The aim is to find the biaxial strain in the (100) plane at which ZrTiSi4 (Amm2) has a mean nearest-neighbour distance of 2.529 Å, to within 0.001 Å. I use MACE-MPA-0 in MACE. Available settings: -3.6, -2.4, -1.2 and 0 %. Calculations at other settings are not possible.

The first run, at 0 %, gives 2.540 Å. So far the result is too high. Because stretching a crystal usually moves its atoms apart, the next run used −1.2 %. It gives 2.534 Å. Fitting a straight line to the last two runs, I expect the target near −2.2 %. The run at −2.4 %, the nearest option, gives 2.529 Å. This result lies within the tolerance of the target, and I stop after three runs.